Pressure as a control on the volume per atom of BaClF (half-Heusler)

For BaClF (half-Heusler), the question is which pressure yields a volume per atom of 22.18 Å³ within 0.20 Å³. Calculations with LDA, carried out in GPAW 26.7.0, provide the answer. No settings other than 0, 2, 4 and 8 GPa were considered in the runs.

The first run, at 0 GPa, gives 25.29 Å³.
The current value is too high, and the physics offers a clear guide here: pressure lowers the volume per atom. Following this, the search turns to 4 GPa, where the value is 23.52 Å³.
Fitting a straight line to the last two results gives an estimate of about 7.0 GPa. The nearest available choice is 8 GPa, where the calculation returns 22.25 Å³.
This result, 22.25 Å³ at 8 GPa, is within the tolerance, so 8 GPa is the answer.